The biaxial strain in the (0001) plane giving a volume per atom of 12.43 Å³ ± 0.03 Å³ for Ti6AlSiC4 (P-6m2) is sought. Runs are made with PET-OMAD-S in UPET 0.3.1. Calculations can be carried out at 0, +1, +2 and +3 % and at no other settings.

Run 1, at 0 %: 12.09 Å³. The value so far is too low. Since stretching a crystal usually gives it more volume, the next setting was taken on the side this indicates: +1 %, which gave 12.26 Å³. The last two runs, joined by a straight line, put the target near +2.0 %. At +2 %, the nearest available setting, 12.43 Å³ is obtained. The result lies within the tolerance of the target, so the search was ended after three runs.

All runs are collected below in the order performed.

| strain (%) | volume per atom (Å³) |
|---|---|
| 0 | 12.09 |
| 1 | 12.26 |
| 2 | 12.43 |